You vary the share of Ge replaced by C for Ge (diamond) until its mean nearest-neighbour distance comes to 1.84 Å within 0.05 Å. The calculations run in GPAW with PBE. For this task, you pick your runs from 0, 12.5, 50, 75 and 100 % and from nothing else.

The first run, at 50 %, gives 2.00 Å. The value is above the target. A single run gives no direction, so you try 75 % next and get 1.73 Å. None of the available settings works. The results for 50 % and 75 % enclose the target of 1.84 Å, and both lie outside the tolerance. Of the two, 75 % comes closest with 1.73 Å. A linear estimate places the target at about 65 %.